Searching crystals that contain mercury for a given maximum zone-centre phonon frequency without LO shift

Here the aim is to find, among 14 crystals that contain mercury, one with a maximum zone-centre phonon frequency without LO shift of 90.6 cm⁻¹, within 20.0 cm⁻¹. The calculations use PBEsol in VASP 6.6.1 and cover one candidate at a time.

The table lists each candidate with its mean atomic mass, which is already known.

\begin{tabular}{lr}
\hline
candidate & mean atomic mass (u) \\
\hline
HgRu2Si (P4/mmm) & 107.7 \\
SrHgO2 (R-3m) & 80.1 \\
InHgO (P4/mmm) & 110.5 \\
Cd3HgTe2S2 (P3m1) & 107.1 \\
Ag2HgSn (F-43m) & 133.8 \\
HgPb2Te3 (P-3m1) & 166.3 \\
MgCdHgTe3 (Imm2) & 120.0 \\
AlHgAsSe (R3m) & 95.4 \\
MgHgSe2 (P3m1) & 95.7 \\
Mg3HgTe2S2 (P3m1) & 74.1 \\
AgHg2N (P4/mmm) & 130.8 \\
LiHg2Bi (Heusler) & 154.3 \\
Mg3HgTe3S (Pmm2) & 86.0 \\
CdHg3Te4 (P-4m2) & 153.1 \\
\hline
\end{tabular}

The choice is guided by earlier results. For crystals that contain mercury, those with a higher mean atomic mass mostly show a lower maximum zone-centre phonon frequency without LO shift.

The search starts with LiHg2Bi. It gives 123.2 cm⁻¹.

The value is too high. So the search moves to a higher mean atomic mass. The next candidate is HgPb2Te3 (166.3 u), which gives 109.9 cm⁻¹.

The value is close enough to 90.6 cm⁻¹. This crystal is therefore the answer.